**Which biaxial strain in the (0001) plane gives Li2BrCl (P3m1) the volume per atom we want**

Take Li2BrCl (P3m1). Which biaxial strain in the (0001) plane gives it a volume per atom of 22.322 Å³, to within 0.040 Å³? We'll find out by running PBEsol in VASP. Runs are possible at -1, 0, +1 and +2 %. That's the full list.

We start at 0 %. That gives 22.251 Å³.

So far the value is too low. We know that stretching a crystal usually gives it more volume. So the next setting is +1 %. It gives 22.438 Å³. Between 0 % and +1 % there is nothing else to try. The target 22.322 Å³ lies between them, yet both results miss the tolerance. We report 0 %, with 22.251 Å³, as the closest. A straight line between the two suggests +0.4 %.